The goal is a density of 5.6 g/cm³, with a tolerance of 0.2 g/cm³. We go through 11 crystals of four elements one at a time and calculate the density with r2SCAN in VASP. Below, each candidate appears with its known mean atomic mass.

| candidate | mean atomic mass (u) |
|---|---|
| BaCaZr2O6 (P4/mmm) | 45.59 |
| Sc2ZrS2N2 (P-6m2) | 39.04 |
| AlIn3P2O10 (P1) | 37.09 |
| NaLaTi2O6 (Fm-3m) | 35.36 |
| Zr2HfPb3S9 (Cmmm) | 84.74 |
| K3NaCuCl6 (R-3m) | 37.87 |
| Al3In2BN6 (Cm) | 33.79 |
| Zr4Ti4Ag3Hg (I4mm) | 90.05 |
| TiNbSi3Ge (C2) | 49.61 |
| LaCuTeO (P4/nmm) | 86.51 |
| HfCoNiSi2 (C2/m) | 70.46 |

The search draws on earlier results for crystals of four elements, which show that a higher mean atomic mass mostly comes with a higher density.

A calculation on AlIn3P2O10 opens the search and returns 5.0 g/cm³. This is too low, so the next candidate has a higher mean atomic mass: BaCaZr2O6, at 45.59 u. It gives 5.3 g/cm³. A straight line through the last two results puts the target at a mean atomic mass of about 54.09 u. Of the remaining candidates, TiNbSi3Ge comes nearest (49.61 u) and gives 5.6 g/cm³. This crystal is the one the search looks for, so the search ends here.